We seek the biaxial strain in the (001) plane at which TiO2 (I4_1/amd) has a maximum zone-centre phonon frequency without LO shift of 630.4 cm⁻¹, within 4.0 cm⁻¹. The calculations use PBE in VASP. The search is limited to the settings -1.2, 0, +1.2 and +2.4 %.

First run: at 0 %, the value is 602.4 cm⁻¹. Too low. A single run cannot show the direction. The next run is at +2.4 %. It yields 550.6 cm⁻¹. A linear estimate puts the target at about −1.3 %. The closest setting we can use is −1.2 %. This yields 629.0 cm⁻¹. This matches the target of 630.4 cm⁻¹ within the tolerance. The search ends after three runs.